We searched 8 films that contain nickel for a work function of 4.469 eV within 0.030 eV, calculating one candidate at a time with LDA in SIESTA 5.4.2. The mean nearest-neighbour distance of each candidate is known from earlier calculations and listed below.

```json
[
  {"candidate": "CoNi(11-20)", "crystal structure": "WC type", "film": "4.9 Å", "mean nearest-neighbour distance (Å)": 2.3468},
  {"candidate": "NiPtGe2(010)", "crystal structure": "P2_1/m", "film": "3.6 Å", "mean nearest-neighbour distance (Å)": 2.4041},
  {"candidate": "Fe3Ni5Cu2(110)", "crystal structure": "–", "film": "9 Å, Cu at the surface", "mean nearest-neighbour distance (Å)": 2.3957},
  {"candidate": "Al2Ni(001)", "crystal structure": "Immm", "film": "12.0 Å", "mean nearest-neighbour distance (Å)": 2.5127},
  {"candidate": "Sc2Ni2Sn(100)", "crystal structure": "P4/mbm", "film": "10.5 Å", "mean nearest-neighbour distance (Å)": 2.5266},
  {"candidate": "InNiAg(100)", "crystal structure": "I4mm", "film": "6.3 Å", "mean nearest-neighbour distance (Å)": 2.5556},
  {"candidate": "Zn2GaNi4Pb(110)", "crystal structure": "–", "film": "8 Å, Pb at the surface", "mean nearest-neighbour distance (Å)": 2.4180},
  {"candidate": "VNi2(010)", "crystal structure": "Immm", "film": "7.0 Å", "mean nearest-neighbour distance (Å)": 2.4226}
]
```

The choice is guided by earlier results for films that contain nickel: where the mean nearest-neighbour distance is larger, the work function is mostly smaller. The search begins with NiPtGe2(010), at 5.092 eV. Too high. Next is Al2Ni(001), with the larger mean nearest-neighbour distance of 2.5127 Å, giving 4.075 eV. Too low. Next is VNi2(010), with the smaller mean nearest-neighbour distance of 2.4226 Å, giving 4.489 eV. This lies close enough to the target of 4.469 eV, which makes this crystal the answer.